This memo records a search for the share of As replaced by P at which AlAs (wurtzite) reaches a lattice parameter b of 6.69 Å, give or take 0.01 Å. All runs use PBEsol in VASP 6.6.1. Only the following settings can be run: 0, 25, 50, 75 and 100 %.

The first run, at 0 %, gives 6.94 Å. The first run was at the end of the setting range, and its value was too high. With only one direction left, I moved to 25 %, which gave 6.87 Å. A linear estimate from the last two points puts the target near 89 %. I ran the closest setting, 100 %, and got 6.69 Å. That meets the target within tolerance. I ended the search after three runs.